Screening crystals of space group P-4m2 for a given basal-plane lattice thermal conductivity at 300 K

Which of 11 crystals of space group P-4m2 has a basal-plane lattice thermal conductivity at 300 K of 85.31 W/(m K), within 3.00 W/(m K)? I calculate the basal-plane lattice thermal conductivity at 300 K one candidate at a time with PET-OMat-S in UPET 0.3.1. For each candidate, the Debye temperature is already known from earlier calculations:

```
candidate	elastic Debye temperature (K)
Si7Sn	480.12
ScAl5N6	802.13
In3AsP2	270.07
GaBP2	591.08
InAlSb2	222.25
ScAlN2	624.37
Al2CO	855.85
ScGa5N6	558.49
HgCdTe2	145.70
AlBAs2	472.07
ScInN2	403.14
```

Earlier results for crystals of space group P-4m2 show that those with a higher Debye temperature mostly have a higher basal-plane lattice thermal conductivity at 300 K. I use this to guide the choice. The search begins with ScAl5N6, with a basal-plane lattice thermal conductivity at 300 K of 128.52 W/(m K). Too high. I pick ScGa5N6, with a lower Debye temperature of 558.49 K, and get 85.90 W/(m K). This crystal meets the target, which ends the search after two runs.